Finding the share of S replaced by Te that gives PtS (P4_2/mmc) a chosen lattice parameter a

The share of S replaced by Te is varied for PtS (P4_2/mmc). The aim is a lattice parameter a of 3.6800 Å, with a tolerance of 0.0200 Å. UPET computes each run with PET-OMAD-S. Only the following settings can be computed: 0, 25, 50, 75 and 100 %.

The first run is at 0 %. It gives 3.4731 Å.

An extreme setting was tried first. The value there is too low. Only one direction is left open. Setting 50 % is run next. It yields 3.6667 Å. This is close enough. The search is complete after two runs.